At which biaxial strain in the (100) plane does TiFe2O5 (Cmcm) have a volume per atom of 11.564 Å³? A deviation of up to 0.020 Å³ is accepted. The search uses PBEsol calculations run in VASP. Runs are possible only at the following settings: -1.5, 0, +1.5 and +3 %.

The search starts at 0 %. The result is 11.251 Å³. The current value is too low. It is known that stretching a crystal usually gives it more volume. The next setting is chosen on that basis. The run uses +1.5 %. It gives 11.415 Å³. A straight line through the last two runs reaches the target at about +2.9 %. The nearest available setting is +3 %. It gives 11.576 Å³. This value is within the tolerance around the target of 11.564 Å³. The search is complete after three runs.

The table below lists all runs described above, in the order in which they were made.

```
strain (%)  volume per atom (Å³)
0                         11.251
1.5                       11.415
3                         11.576
```